**Finding the right biaxial strain in the (0001) plane for the minimum optical phonon frequency of AcN (wurtzite)**

We looked for the biaxial strain in the (0001) plane that brings the minimum optical phonon frequency of AcN (wurtzite) to 68.0 cm⁻¹, with a tolerance of 0.4 cm⁻¹, using r2SCAN in the unnamed code. Our choice was restricted to the settings we could actually run, which were -0.75, 0, +0.75 and +1.5 %.

The first run, at +1.5 %, gives 70.6 cm⁻¹. The value from the first run, at the extreme setting, was too high. With only one direction left to go, we moved on to +0.75 %. This run gave 67.7 cm⁻¹. That is within the tolerance, so the search stops here.